Target: a density of 5.22 g/cm³, within 0.20 g/cm³, among 11 crystals of space group P-1 that contain oxygen. Each candidate is calculated separately with SevenNet-0 in SevenNet. The mean atomic mass of each candidate is already known:

| candidate | mean atomic mass (u) |
|---|---|
| MgAs2H4O8 | 20.4 |
| SrCaMg2O8 | 25.4 |
| Sr5P3O12 | 36.2 |
| Sr4Hf3NbO12 | 58.5 |
| ZrTi2SiO8 | 28.6 |
| LaLuTa2O8 | 67.0 |
| ZrTi2GeO8 | 32.3 |
| YNbO4 | 41.0 |
| Ta2NbMoO8 | 56.6 |
| MnCuO2 | 37.6 |
| ZrHfSn2O8 | 52.9 |

Earlier results for crystals of space group P-1 that contain oxygen show that those with a higher mean atomic mass mostly have a higher density. This guides the choice of candidates.

MgAs2H4O8 is taken first. Result: 2.70 g/cm³.

Since the result falls short of the target, the search turns to YNbO4, whose mean atomic mass is higher, at 41.0 u. Its result is 5.27 g/cm³.

With a deviation from 5.22 g/cm³ inside the tolerance, this crystal is the one sought.